# On the strain along [100] under uniaxial stress required for a prescribed density of Ga3P2N (Cc)

At which strain along [100] under uniaxial stress does the density of Ga3P2N (Cc) attain 4.688 g/cm³, within a tolerance of 0.005 g/cm³? This question is addressed by PET-MAD-S 1.6 calculations in UPET. Calculations could be carried out only at 0, +1, +2 and +3 %.

The search starts at +2 % and returns 4.645 g/cm³.

The current value is too low. As stretching a crystal usually lowers its density, the appropriate next setting is 0 %, for which the calculation returned 4.699 g/cm³.

Since the target is bracketed by the runs at 0 % and +2 %, an intermediate setting, +1 %, is chosen. It yields 4.672 g/cm³.

With the target of 4.688 g/cm³ falling between the results for 0 % and +1 %, and no further setting available between them, the search ends without a result inside the tolerance. The nearest value, 4.699 g/cm³, is obtained for 0 %. By linear interpolation, the target would correspond to approximately +0.4 %.